r2SCAN calculations in the unnamed code locate the uniaxial strain along x that gives Hf (hcp) a volume per atom of 22.80 Å³, within 0.03 Å³. The setup permits calculations at 0, +0.5, +1, +1.5, +2, +2.5 and +3 % and at no other settings.

The first run, at 0 %, gives 22.36 Å³. The current result is too low, and stretching a crystal usually gives it more volume. The search therefore tries +0.5 % next and obtains 22.47 Å³. From the last two runs, a linear estimate gives about +2.00 %. The closest setting is +2 %, and it gives 22.81 Å³. This lies within the tolerance around the target of 22.80 Å³, so the search stops after three runs.